Sought is the one among 8 crystals of space group I-4m2 that contain phosphorus whose band gap equals 1.415 eV within 0.040 eV. Each candidate is calculated in turn with WC using FLEUR. With PBE, the crystal structures had been relaxed prior to the calculations reported here. Already available for all candidates is the mean atomic mass, listed here.

| candidate | mean atomic mass (u) |
|---|---|
| InP | 72.90 |
| In2TlP3 | 87.82 |
| Ga3AsP2 | 57.67 |
| Al2TlP3 | 58.54 |
| Ga2TlP3 | 72.79 |
| Al3AsP2 | 36.30 |
| In3AsP2 | 80.22 |
| In3Sb2P | 103.16 |

Guiding the choice is a trend seen in earlier results for crystals of space group I-4m2 that contain phosphorus: a higher mean atomic mass mostly goes with a smaller band gap.

A first calculation, for InP, yields a band gap of 0.266 eV. The next candidate, Al3AsP2, has a lower mean atomic mass (36.30 u), as the last result was too low. It gives 1.395 eV. The target of 1.415 eV is met within the tolerance by this crystal, and no further candidates are needed.